The question is which share of Mg replaced by Hg brings the volume per atom of MgCdSeS (P3m1) to 26.14 Å³, within 0.07 Å³. Each run uses PBEsol in VASP. The search is limited to runs at 0, 25, 50, 75 and 100 %.

Starting at 0 % gives 25.40 Å³.

The first run sat at the edge of the settings and fell short. Only one side is left to try. 50 % comes next and yields 26.09 Å³. That is close enough to 26.14 Å³, within tolerance, so no further run is made.